At what biaxial strain in the (0001) plane does the mean nearest-neighbour distance of Ga3InP4 (R3m) reach 2.3637 Å, within 0.0020 Å? Calculations with PBEsol in SIESTA 5.4.2 answer this. The choice of setting is limited to -3, -1.5, 0, +1.5 and +3 %.

We start at 0 % and get 2.3861 Å. So far the result is too high. We know that stretching a crystal usually moves its atoms apart. That points to −1.5 %, which gives 2.3786 Å. By a linear estimate, the target lies at about −4.5 %. The closest available setting is −3 %, and it gives 2.3647 Å. Close enough to the target of 2.3637 Å. The search ends after three runs.